## TiAl2CoNi2 (Amm2): search over strain along [010] under uniaxial stress for a target transverse strain

Goal: a transverse strain of 0.30 % for TiAl2CoNi2 (Amm2), within 0.05 %, by tuning the strain along [010] under uniaxial stress. Calculations: PBEsol in Quantum ESPRESSO 7.5. For this, I am restricted to runs at -1.6, -0.8, +0.8 and +1.6 %.

First setting tried: -1.6 %. Result: 0.55 %.

The current value is too high, and a crystal that is stretched in one direction usually shrinks across it. That points me to +0.8 %, which came out at -0.28 %.

By a straight line through the last two results, the target lies at about -0.88 %. I ran the nearest setting, -0.8 %, and got 0.29 %.

Close enough to 0.30 %. Search done.

I list every run so far below, in the order in which it was made.

\begin{tabular}{lr}
\hline
strain (\%) & transverse strain (\%) \\
\hline
-1.6 & 0.55 \\
0.8 & -0.28 \\
-0.8 & 0.29 \\
\hline
\end{tabular}